Calculations with LDA in GPAW are used to identify which of 8 crystals that contain rhenium reaches a Fermi velocity of 6.18 ×10⁵ m/s, within 0.10 ×10⁵ m/s. The candidates are treated one at a time. All structures entered the calculations already relaxed, the relaxation having been done with r2SCAN.

The table below gives the known mean atomic mass of every candidate.

| candidate | structure | mean atomic mass (u) |
|---|---|---|
| HfNbRe2 | C2/m | 161.0 |
| Cr3Re | P4/mmm | 85.5 |
| ReMo3 | P4/mmm | 118.5 |
| Co2ReGe | Heusler | 94.2 |
| NbRe | Cmmm | 139.6 |
| ReW3 | P4/mmm | 184.4 |
| V3Re | P4/mmm | 84.8 |
| TaNbRe2 | C2/m | 161.6 |

The choice of candidates is guided by a trend seen in earlier results for crystals that contain rhenium, in which a higher mean atomic mass is mostly accompanied by a higher Fermi velocity. For HfNbRe2, the first crystal examined, the result is 5.97 ×10⁵ m/s. Too low, then. Moving to a higher mean atomic mass leads to TaNbRe2 (161.6 u), for which the calculation returns 6.13 ×10⁵ m/s. The result identifies this crystal as the one sought, which concludes the search.